The task is set for Si5GeN8 (Pm). At which biaxial strain in the (001) plane does its band gap come to 3.85 eV, within 0.02 eV? Calculations with PBE in CP2K are used to answer this. Calculations can be carried out at -1.5, -0.75, 0, +0.75 and +1.5 %, and at no other settings.

At 0 %, a first value of 3.99 eV is obtained. This is too high. From one run, the direction is not known. So a second run is made at -1.5 %. It gives 4.08 eV.

A straight line through the last two runs reaches the target at about +2.33 %. The nearest available setting is +1.5 %. It gives 3.71 eV. The target is bracketed by 0 % and +1.5 %. A setting in between, +0.75 %, is taken. It gives 3.85 eV. The result is close enough to 3.85 eV, and the search is complete.